Calculations with PBE+D3 in CP2K are used to determine the pressure at which SbTe3 (R3m) has a Fermi velocity of 7.5 ×10⁵ m/s, within 0.1 ×10⁵ m/s. Runs can be carried out at 0, 2, 4 and 8 GPa, and at no other settings.

At 8 GPa, the initial calculation yields 8.4 ×10⁵ m/s. Because the opening run at the extreme end of the range already produced a value above the target, the search could move in one direction only. At 2 GPa the result was 7.8 ×10⁵ m/s.

Drawing a straight line through the two most recent results puts the target near −1.0 GPa. The closest setting that can be used, 0 GPa, yields 7.5 ×10⁵ m/s. With this value inside the tolerance, no further runs are needed.